At which biaxial strain in the (010) plane does the in-plane stress of Zn3CdTe2S2 (Cmm2) come to -0.9 GPa, to within 0.2 GPa? This is answered here by PET-MAD-S 1.6 calculations using UPET. Runs are limited to the following settings: -2, -1, +1 and +2 %.

A first calculation is made at -2 %, with the result -1.9 GPa.

A value that is too low has been obtained up to this point. Given that more stretching needs more tensile stress, the next run is made at -1 %. The result is -0.9 GPa.

The result agrees with the target, -0.9 GPa, to within the tolerance. The search is therefore stopped.